Calculations with PBEsol in VASP 6.6.1 are used to find the share of Hf replaced by Zr at which the volume per atom of HfO2 (P4_2/nmc) comes to 10.94 Å³, within 0.02 Å³. The available runs cover 0, 25, 50, 75 and 100 % and nothing in between.

The first run, at 25 %, gives 10.87 Å³.

The result lies below the target, and one run cannot tell whether to raise or lower the setting. A second run at 0 % probes this and gives 10.79 Å³.

A straight line through the last two runs reaches the target at about 47 %. The nearest available setting is 50 %, which gives 10.95 Å³.

The value meets the target of 10.94 Å³ within the tolerance. The search is complete after three runs.